Finding the pressure that gives La2WS6 (R-3) a chosen lattice parameter c

Which pressure gives La2WS6 (R-3) a lattice parameter c of 14.6014 Å, within 0.0100 Å? We find out by calculation with optB88-vdW in CP2K 2026.2. Only the settings 0, 1.5, 3 and 4.5 GPa are open to us.

First run: at 0 GPa, the result is 14.8730 Å. So far the value is too high. We know that pressure usually shortens the lattice parameters. The search therefore moves to 3 GPa. The result is 14.6767 Å.

A linear estimate from the last two runs points to about 4.2 GPa. The closest setting we can use is 4.5 GPa. The result there is 14.5969 Å. The result is close enough to 14.6014 Å. The search is complete after three runs.